**Finding the biaxial strain in the (11-20) plane that gives SrMoGeO6 (P312) its wanted density**

This search asks at which biaxial strain in the (11-20) plane SrMoGeO6 (P312) reaches a density of 4.83 g/cm³, within 0.01 g/cm³. GPAW with PBE supplies the values. Only the settings -2.25, -1.5, -0.75 and 0 % are available for a run, and the search stays within them.

The first run, at 0 %, gives 4.71 g/cm³. The current result is too low. Since stretching a crystal usually lowers its density, the next run moves to -0.75 %, which gives 4.75 g/cm³. From a straight line through the last two points, the target lies at about -2.25 %. The nearest setting, -2.25 %, gives 4.83 g/cm³. This lies within the tolerance, so the search stops after three runs.

We now gather the runs described so far into one table, keeping the order in which they are carried out.

| strain (%) | density (g/cm³) |
|---|---|
| 0 | 4.71 |
| -0.75 | 4.75 |
| -2.25 | 4.83 |